## A target density among crystals that contain platinum

The task: find, among 14 crystals that contain platinum, a crystal whose density is 9.156 g/cm³ within 0.300 g/cm³. We run PET-OMat-S in UPET 0.3.1, one candidate at a time. Listed below is the known mean atomic mass for each of the candidates.

```
candidate	structure	mean atomic mass (u)
TiPt	P4/nmm	121.5
Sr2FePtO6	P4/mmm	52.2
ZnPt	P4/mmm	130.2
InPt2Sb	P2_1/m	156.7
MnFe2Ni7Pt2	Pmmm	80.6
Fe2NiPt	Pmm2	91.4
Al7Pt	I4/mmm	48.0
PtSn3S8	R-3m	67.3
CoPd3Pt2Si3	Pm	94.7
AlPt	WC type	111.0
FePtSiGe	P2_1	87.9
Pd3PtGe4	Cmc2_1	100.6
NiPtSi2	Pmn2_1	77.5
PtSe2	Pnnm	117.7
```

For crystals that contain platinum, earlier results point to a pattern: when the mean atomic mass is higher, the density is mostly higher as well. We choose candidates with that in mind.

First up is ZnPt, which gives 14.793 g/cm³.

Since that is too high, we choose PtSn3S8, with a lower mean atomic mass of 67.3 u, and obtain 4.718 g/cm³.

Drawing a line through the last two points, the target sits near a mean atomic mass of 95.0 u. CoPd3Pt2Si3 comes closest with 94.7 u and gives 11.073 g/cm³.

A straight line through the last two results puts the target at a mean atomic mass of about 86.4 u. The nearest remaining candidate is FePtSiGe, at 87.9 u, and it gives 10.552 g/cm³.

From the last two results, a straight line gives a mean atomic mass of about 69.7 u. Closest among the rest is NiPtSi2 at 77.5 u, which gives 9.307 g/cm³.

So this crystal is the one we were looking for.